The task is to set the share of O replaced by Cl so that the lattice parameter c of Ba2NbFeO6 (P4/mmm) is 8.410 Å, give or take 0.080 Å. We use PBEsol calculations in VASP. The runs are limited to 0, 4.17, 8.33 and 16.67 %.

At 4.17 %, the first run gives 8.613 Å. That is too high. To find out which way to go, we make a second run at 8.33 %. The result is 9.117 Å. The last step moved away from the target. We try 0 % instead, on the other side. This gives 8.204 Å. The search ends without a match. The target is 8.410 Å. The results for 0 % and 4.17 % lie on either side of it, but neither is close enough. The best is 4.17 %, which gave 8.613 Å. Linear interpolation puts the target at about 2.1 %.